Finding the share of In replaced by Y that gives ScAlInN3 (P3m1) a target density

At which share of In replaced by Y does the density of ScAlInN3 (P3m1) come to 5.60 g/cm³, within 0.05 g/cm³? This is determined here with PET-OMAD-S calculations carried out in UPET 0.3.1. Only the settings 0, 33.3, 66.7 and 100 % are available for the runs.

At 66.7 %, the first run gives a value of 5.32 g/cm³. The value lies below the target. Since one run alone does not indicate the direction to take, a second calculation is done at 33.3 %, which gives 5.63 g/cm³.

This is close enough to the target to end the search, which took two runs in total. An interpolation between the calculated points suggests that the value of 5.60 g/cm³ itself corresponds to about 36.5 %.